Finding the strain along [001] under uniaxial stress that gives ZnS (zinc blende) a desired mean nearest-neighbour distance

For ZnS (zinc blende), the strain along [001] under uniaxial stress is sought at which its mean nearest-neighbour distance comes to 2.359 Å, within 0.001 Å, by means of PET-OMat-S calculations performed with UPET. Calculations are available only at -3, -1.5, 0, +1.5 and +3 %, so the answer can be given only in terms of these settings.

The first run, at +3 %, gives 2.367 Å. It is established that stretching a crystal usually moves its atoms apart. As the value found up to this point is too high, the search continued at +1.5 %, where the calculation gave 2.362 Å. A linear estimate from the two latest runs gives about +0.6 % for the target, and the nearest available setting, 0 %, produces 2.359 Å. The search concludes at 0 % with a value of 2.359 Å, meeting the target of 2.359 Å after three runs.